Which of 16 crystals of space group Cm has a band gap of 4.08 eV, within 0.10 eV? The band gap is calculated with PBE0 in VASP, one candidate at a time. The crystal structures were relaxed beforehand with PBE.

The mean atomic mass of each candidate is known beforehand. The values are:

| candidate | mean atomic mass (u) |
|---|---|
| GaInP2 | 61.6 |
| LiZrTiBiO6 | 45.1 |
| Cd2SeS | 84.0 |
| KZrTiBiO6 | 48.3 |
| Al2SbP | 51.7 |
| TiSiN2O | 24.0 |
| Ga6SbAsP4 | 61.6 |
| AlBP2 | 24.9 |
| AlIn2BN4 | 40.4 |
| Cd6Se5S | 91.8 |
| NaZrTiBiO6 | 46.7 |
| AlInSbP | 73.6 |
| Al6Sb2As3P | 55.1 |
| MgCdSn2O6 | 47.0 |
| Zn3HgTe2SeS | 95.4 |
| Al5GaN6 | 24.1 |

For crystals of space group Cm, earlier results suggest that a higher mean atomic mass usually comes with a smaller band gap, so the choice follows that trend.

1. The first candidate is AlIn2BN4. Its band gap comes out as 2.32 eV.
2. The last value is too low. Choosing a lower mean atomic mass leads to TiSiN2O, with a mean atomic mass of 24.0 u, which gives 4.14 eV.

In total two runs were needed, and the crystal found is TiSiN2O, with 4.14 eV.